Searching crystals that contain caesium for a set mean nearest-neighbour distance

Among 12 crystals that contain caesium, the aim was a mean nearest-neighbour distance of 2.58 Å to within 0.05 Å. Each candidate was calculated in turn with PBEsol in VASP. The table gives the mean atomic mass of each candidate, known in advance.

```
candidate    structure  mean atomic mass (u)
Cs4I3Cl          Im-3m                   118
Cs2Pb2Br5Cl       Fmm2                   112
Cs2PbCl6         Fm-3m                    76
Cs3RbCl4         Pm-3m                    78
Cs2SnCl6         Fm-3m                    66
Cs3I2Br           C2/m                   122
CsAgCl2         P4/nmm                    78
CsYCdSe3          Cmcm                    95
CsRbPb2Br6      Pmn2_1                   111
CsLaGe2O6       P4/mmm                    51
Cs4NbGaCl12       R-3m                    62
Cs4GaPCl12        R-3m                    59
```

Among crystals that contain caesium, earlier results had shown that the mean nearest-neighbour distance was mostly larger where the mean atomic mass was higher. We used this to pick candidates.

The search began with CsAgCl2, at 2.76 Å. This was too high, so the next candidate had a lower mean atomic mass: Cs2SnCl6, at 66 u. It gave 2.72 Å. To bring the value down, we picked Cs4GaPCl12, with a lower mean atomic mass of 59 u, and obtained 2.52 Å. Following a straight line through the last two points to a mean atomic mass of about 61 u, we chose Cs4NbGaCl12 (62 u). The result was 2.59 Å. That matched the target of 2.58 Å, so the search stopped after four runs.